# Screening of crystals of three elements for a given density

Target: density of 11.59 g/cm³ (tolerance 0.30 g/cm³). Candidates: 16 crystals of three elements. Method: TM, VASP, one candidate per run. The candidates and their known mean atomic mass:

```json
[
  {"candidate": "Mg3CdS4", "structure": "P-43m", "mean atomic mass (u)": 39},
  {"candidate": "Ta3VC4", "structure": "Pm-3m", "mean atomic mass (u)": 80},
  {"candidate": "Zr3WSi2", "structure": "Fmm2", "mean atomic mass (u)": 86},
  {"candidate": "MnAlNi2", "structure": "Heusler", "mean atomic mass (u)": 50},
  {"candidate": "Hf2InC", "structure": "R3m", "mean atomic mass (u)": 121},
  {"candidate": "TaCu3Se4", "structure": "P-43m", "mean atomic mass (u)": 86},
  {"candidate": "ZrTaN2", "structure": "Pmma", "mean atomic mass (u)": 75},
  {"candidate": "MgSiO3", "structure": "Cmcm", "mean atomic mass (u)": 20},
  {"candidate": "LaNbSe4", "structure": "I4_1/a", "mean atomic mass (u)": 91},
  {"candidate": "Cr3W2N5", "structure": "P-6m2", "mean atomic mass (u)": 59},
  {"candidate": "MgCuP", "structure": "P4/nmm", "mean atomic mass (u)": 40},
  {"candidate": "MgAgP", "structure": "P4/nmm", "mean atomic mass (u)": 54},
  {"candidate": "ZnGeAs2", "structure": "I-42d", "mean atomic mass (u)": 72},
  {"candidate": "Ti7NbC4", "structure": "R3m", "mean atomic mass (u)": 40},
  {"candidate": "Sn4TeSe3", "structure": "Cmmm", "mean atomic mass (u)": 105},
  {"candidate": "SrCu2O2", "structure": "I4_1/amd", "mean atomic mass (u)": 49}
]
```

For crystals of three elements, earlier results indicate that the density is mostly higher where the mean atomic mass is higher. Candidates are selected accordingly. Candidate 1: Zr3WSi2, result 8.10 g/cm³. This is too low, so a crystal with a higher mean atomic mass is next: Hf2InC, with 121 u. It gives 11.64 g/cm³. This crystal is the one that was looked for.